For Mo4Se7S (P3m1), we are looking for the biaxial strain in the (0001) plane that gives a band gap of 0.591 eV within 0.009 eV. Each run is a PBE+D3(BJ) calculation in GPAW 26.7.0. The available settings are -1.6, -0.8, 0, +0.8 and +1.6 %, and nothing in between can be run.

Starting from +0.8 %, we get 0.534 eV. This falls short of the target, and a single run gives no direction, so we added a run at 0 %. The result is 0.572 eV.

Right direction, not far enough yet. Going on to -1.6 %, we get 0.617 eV. The linear estimate from the two most recent runs is about -0.68 %, so we went to the nearest available setting, -0.8 %. That gives 0.594 eV. That does it. At -0.8 % the result is 0.594 eV, which meets the target of 0.591 eV, after four runs in total.

The table below lists every run described above, in the order in which it was done.

```
strain (%)	band gap (eV)
0.8	0.534
0	0.572
-1.6	0.617
-0.8	0.594
```